This section describes a search among 13 films that contain zinc for a band gap of 3.877 eV, within a tolerance of 0.080 eV. Each candidate was calculated in turn with PBEsol as implemented in VASP 6.6.1. The following table lists the mean nearest-neighbour distance of each candidate, taken from earlier calculations.

```
candidate        crystal structure                     film  mean nearest-neighbour distance (Å)
ZnCdSnO4(010)                    –  10 Å, Zn at the surface                               2.0392
ZnSe(110)              zinc blende                    8.1 Å                               2.3942
LiZn2HgP2(110)                   –   8 Å, Hg at the surface                               2.4666
ZnSb2O6(001)              P4_2/mnm                   14.0 Å                               1.9693
Zn3AsP5(001)                     –  14 Å, As at the surface                               2.2376
ZnF2(001)                   rutile                    4.7 Å                               1.8771
LaZn2(110)                    Imma                    9.8 Å                               2.7187
Zn2Ga4Au3(111)                   –  10 Å, Zn at the surface                               2.5751
ZnNi(110)                   P4/mmm                    9.4 Å                               2.4513
Zn6TeSe3S2(100)                 C2                    6.0 Å                               2.3320
Zn5TeSeS3(010)                Imm2                    5.9 Å                               2.3357
ZnTe(11-20)               wurtzite                    8.5 Å                               2.5795
ScZn(110)                CsCl type                   14.0 Å                               2.8363
```

Among films that contain zinc, a larger mean nearest-neighbour distance mostly goes with a smaller band gap, according to earlier results. This guides which candidate to try next. We started with ScZn(110), which gives 0.000 eV. The value lies below the target. A crystal with a smaller mean nearest-neighbour distance is therefore next: ZnF2(001), whose mean nearest-neighbour distance is 1.8771 Å. It gives 3.840 eV. This crystal satisfies the target of 3.877 eV, which ends the search.